### Finding the biaxial strain in the (0001) plane that gives WSiC2 (P6_3mc) the wanted mean nearest-neighbour distance

The question here is what biaxial strain in the (0001) plane brings the mean nearest-neighbour distance of WSiC2 (P6_3mc) to 1.9228 Å, to within 0.0010 Å. Calculations with PBE in GPAW answer it. The runs are limited to the following settings: -3, -2, -1 and 0 %.

The first calculation, at 0 %, gives 1.9414 Å. Stretching a crystal usually moves its atoms apart. Given that the value is too high, -1 % is the sensible next setting, and it gives 1.9318 Å. Drawing a straight line through the last two results puts the target near -1.9 %. I ran the nearest setting, -2 %, and got 1.9224 Å. That is within the tolerance, so the search stops here.